The question is at which shear strain between [1-100] and [11-20] the mean nearest-neighbour distance of AlBPN (P-6m2) reaches 1.8196 Å, within 0.0007 Å. I answered it with PBE+D3(BJ) calculations in VASP. We can only run the calculations at 0, +1.5, +3 and +4.5 %.

I started at 0 %, which gives 1.8249 Å. With the first run at the limit of the range giving a value that was too high, every remaining setting lies on one side of it. Next in line was +3 %, which gave 1.8176 Å. Drawing a straight line through the last two results puts the target near +2.2 %. I ran the nearest setting, +1.5 %, and got 1.8212 Å. The search ends without a setting inside the tolerance. +1.5 % and +3 % are neighbours, and 1.8196 Å falls between their results, yet both miss it. +1.5 % comes closest with 1.8212 Å. Interpolating linearly between the two gives about +2.2 % for 1.8196 Å.